### Finding the biaxial strain in the (0001) plane that gives SiC (P6_3mc) a set in-plane stress

At which biaxial strain in the (0001) plane does the in-plane stress of SiC (P6_3mc) come to −10.2 GPa, within 0.9 GPa? We find out with PET-OMAD-S in UPET. We can run the calculation only at -1.6, -0.8, +0.8 and +1.6 %.

Run one uses +0.8 % and yields 4.4 GPa. Physics points the way here: more stretching needs more tensile stress. With the value too high, we pick −1.6 %. The result is −9.7 GPa. This meets the target of −10.2 GPa. The search ends.